Search among crystals that contain yttrium for a target minimum direct gap

This search runs through 10 crystals that contain yttrium one at a time, calculating the minimum direct gap with DD-r2SCANH in VASP, until one gives 4.3 eV within 0.2 eV. Before these calculations, all structures had been relaxed with r2SCAN.

The following table gives the mean atomic mass of each candidate, known before the search.

```
candidate  structure  mean atomic mass (u)
Y2ScAu3O6       C2/m                 75.81
Y2O3           P-3m1                 45.16
YScV2O8          I-4                 30.31
YVO4          I4_1/a                 33.97
YBiO3          P-3m1                 69.18
Y2ScAg3O6       C2/m                 53.53
Y2ScCu3O6       C2/m                 42.45
Na3Y2ScO6       C2/m                 32.31
YSc2InN4        Cmmm                 43.71
Y2Si2O7         C2/m                 31.45
```

Among crystals that contain yttrium, a higher mean atomic mass has mostly gone with a smaller minimum direct gap in earlier results. The search uses this as a guide.

Run 1: YBiO3, with a minimum direct gap of 3.8 eV. The result falls short of the target. Next comes Y2O3, whose mean atomic mass is lower at 45.16 u. Result: 7.1 eV. Since the value is above the target, the search moves to a higher mean atomic mass. Y2ScAg3O6, at 53.53 u, yields 4.4 eV. The crystal meets the criterion, so no further candidate is needed. Total: three runs.